# Finding the strain along [110] under uniaxial stress at which Rh (fcc) has the desired density

At what strain along [110] under uniaxial stress does the density of Rh (fcc) reach 12.12 g/cm³, within 0.01 g/cm³? This is determined by calculations with r2SCAN-L in VASP 6.6.1. The available settings are limited to -1, 0, +1 and +2 %, and no runs can be made at other values.

Starting at 0 %, the result is 12.18 g/cm³. The value obtained is too high. Physically, stretching a crystal usually lowers its density. The search accordingly proceeds to +2 %, with a result of 12.06 g/cm³.

Drawing a straight line through the last two results places the target at about +1.0 %. The run is made at +1 %, the nearest setting, and gives 12.12 g/cm³. Since this is within the tolerance, the search is closed, having taken three runs in total.